### Band gap among crystals of space group I-4m2 that contain selenium

We seek, among 13 crystals of space group I-4m2 that contain selenium, a crystal whose band gap is 2.21 eV to within 0.08 eV. Each candidate is calculated in turn using PBE in the unnamed code. The volume per atom of each candidate is known from earlier calculations and is listed below.

```
candidate   volume per atom (Å³)
Zn2BeSe3                    21.4
Cd3Te2Se                    33.9
Be3Se2S                     16.4
Zn2Cd3Se5                   27.1
GaBiTe2Se                   41.0
Be3Te2Se                    20.9
ZnCd2Se3                    27.6
ZnCd2SeS2                   25.1
Cd3TeSe2                    31.8
Cd5Se2S3                    27.5
MgZn2TeSe2                  26.6
Be3TeSe2                    19.1
Zn2Be3Se5                   19.7
```

Among crystals of space group I-4m2 that contain selenium, a larger volume per atom mostly goes with a smaller band gap, according to earlier results. The search uses this rule.

For GaBiTe2Se, the first candidate, the calculation gives 0.00 eV. The result is below target, so a smaller volume per atom is called for. ZnCd2SeS2 has 25.1 Å³ and comes out at 0.93 eV. The result falls short of the target. We therefore choose Be3Se2S, whose volume per atom is smaller (16.4 Å³), and obtain 2.72 eV. A linear estimate based on the last two runs points to a volume per atom of about 18.9 Å³. Be3TeSe2, at 19.1 Å³, is the nearest remaining choice and gives 2.18 eV. The result meets the target of 2.21 eV, so this is the crystal that was looked for.